At which biaxial strain in the (0001) plane does the density of ScIn3B3 (R3m) reach 4.85 g/cm³, within 0.01 g/cm³? We answer this with a series of PBEsol calculations in GPAW 26.7.0. Runs were possible at 0, +1.5, +3 and +4.5 % and at no other settings, which limits the question to these points.

At 0 %, the initial run gives 4.95 g/cm³.
The value so far was too high. Because stretching a crystal usually lowers its density, the next run used +3 %, which gave 4.78 g/cm³.
A linear estimate from the last two runs points to about +1.8 %, so we run at +1.5 %, the closest available setting, and obtain 4.86 g/cm³.
This meets the target of 4.85 g/cm³ within the tolerance, and the search stops.